This section seeks the biaxial strain in the (110) plane at which Ni4N (Pm-3m) attains a strain normal to the plane of 1.21 %, to within 0.10 %, using LDA as implemented in VASP. Calculations are available only at -1, -0.5, +0.5 and +1 %, so the answer can be given only in terms of these settings.

The first setting tried is +1 %, which gives −1.17 %. It is established that a crystal that is stretched in a plane usually gets thinner across it. As the value found up to this point is too low, the search continued at +0.5 %, where the calculation gave −0.59 %. A linear estimate based on the last two runs puts the target near −1.05 %. Since the closest setting available is −1 %, the run is made there, with a result of 1.26 %. With this value inside the tolerance, the search is complete, having taken three runs in total.